To find the pressure at which Al2Cu (antifluorite) has a mean nearest-neighbour distance of 2.4230 Å within 0.0060 Å, runs at several settings are calculated with PBE+D3 in VASP. Calculations are available only at 0, 5, 10 and 20 GPa.

The calculation at 0 GPa, the first in the series, gives 2.4760 Å. The value found up to this point is too high. Pressure usually brings the atoms closer together, so the search moves to 10 GPa, where the result is 2.4100 Å.

With the target between the results at 0 GPa and 10 GPa, 5 GPa is chosen next, between the two. It yields 2.4399 Å. No available setting meets the target of 2.4230 Å. Its value lies between the results for the neighbouring settings 5 GPa and 10 GPa, but both miss the tolerance. The nearest is 10 GPa, at 2.4100 Å, and a linear interpolation places the target at about 7.8 GPa.

The following table gives every run mentioned above, listed in the order they were made.

| pressure (GPa) | mean nearest-neighbour distance (Å) |
|---|---|
| 0 | 2.4760 |
| 10 | 2.4100 |
| 5 | 2.4399 |